Among 8 films with (010) faces that contain oxygen, one with an electron affinity of 4.5 eV within 0.1 eV is sought. RPBE calculations in VASP treat one candidate at a time. Before these calculations, all structures had been relaxed with PBEsol. The table lists the band gap of every candidate, taken from earlier calculations.

```
candidate       crystal structure    film  band gap (eV)
Ba2LaTaO6(010)               C2/m  12.1 Å          2.317
Nb2O5(010)                   Pmmn  12.9 Å          1.279
Ta2O5(010)                   Cmmm  13.0 Å          0.995
Mg3ZnO4(010)                 C2/m   6.0 Å          1.561
TaAlO4(010)                  C2/c   5.0 Å          3.231
HfO2(010)                  P2_1/c   5.2 Å          1.799
YTaO4(010)                 P2_1/c   4.9 Å          4.457
PtGeO3(010)                    Cc  17.6 Å          0.451
```

In earlier results for films with (010) faces that contain oxygen, those whose band gap is larger mostly have a smaller electron affinity. The selection follows this rule, restricted to films with (010) faces that contain oxygen.

The search begins with TaAlO4(010), whose electron affinity comes out at 3.3 eV. The next candidate, HfO2(010), has a smaller band gap of 1.799 eV and gives 1.9 eV. Contrary to the rule of thumb, HfO2(010) moves the result away from the target, which shows that the band gap is not the only factor. The search continues. The next candidate, PtGeO3(010), has a smaller band gap of 0.451 eV and gives 5.2 eV. A linear estimate through the last two points gives a band gap of about 0.737 eV, so Ta2O5(010), at 0.995 eV, is next. It yields 4.4 eV. This matches the target of 4.5 eV within the tolerance, so the crystal is the one looked for.